**The biaxial strain in the (001) plane that brings Ba2TaRuO6 (P4/mmm) to a chosen maximum atomic spin moment**

The goal is to find the biaxial strain in the (001) plane at which the maximum atomic spin moment of Ba2TaRuO6 (P4/mmm) comes to 0.70 μB, give or take 0.01 μB. The tool for this is LDA, run in SIESTA. These calculations start from structures relaxed with PBEsol. Runs were possible at a fixed set of values, namely 0, +1.2, +2.4 and +3.6 %.

At 0 %, the first calculation yields 0.58 μB. The first run sat at one end of the range of settings, and its result came out too low. That leaves settings on one side only. The next run, at +2.4 %, gives 0.77 μB. A linear estimate from the last two runs puts the target near +1.5 %. We run at +1.2 %, the nearest setting. The result is 0.70 μB. With 0.70 μB at +1.2 %, the target of 0.70 μB is met. Three runs were needed in all.